Task: find the biaxial strain in the (100) plane at which the strain normal to the plane of SrH4O3 (Pmc2_1) reaches -0.6 %, within 0.1 %. Calculations with PET-OMat-S+D3(BJ) in UPET. Runs are available only at -1.6, -0.8, +0.8 and +1.6 %.

Initial setting -0.8 %, result 0.6 %. Because a crystal that is stretched in a plane usually gets thinner across it, a value that is too high calls for a step toward +1.6 %. Run at +1.6 %: -1.1 %. A line through the last two results gives about +0.89 %. Nearest setting is +0.8 %, result -0.6 %. This is within the tolerance around the target of -0.6 %, so the search ends here after three runs.